Aim: find the share of W replaced by Mo at which WSeS (single layer) has a lattice parameter a of 3.2230 Å (tolerance 0.0005 Å). Method: Stillinger-Weber, run in LAMMPS. Calculations are limited to the settings 0, 33.3, 66.7 and 100 %.

Starting at 33.3 % gives 3.2163 Å. Result below target, direction not yet known. A further run at 100 % gives 3.2229 Å. That meets the target of 3.2230 Å within tolerance. No further runs needed.